The question is which biaxial strain in the (001) plane gives Si2GeSnO8 (Pm) a volume per atom of 9.37 Å³, within 0.02 Å³. Runs at several settings with PBEsol in VASP answer it. For reference, the available settings are -2, -1, 0, +1 and +2 %, and no others.

We begin at +2 %, which gives 9.45 Å³. It is known that stretching a crystal usually gives it more volume. With the current value too high, the next setting to try is 0 %, which yields 9.28 Å³. A linear estimate from the last two runs puts the target near +1.1 %. The closest setting that can be used is +1 %, and it gives 9.37 Å³. This falls within the tolerance, so the search is complete.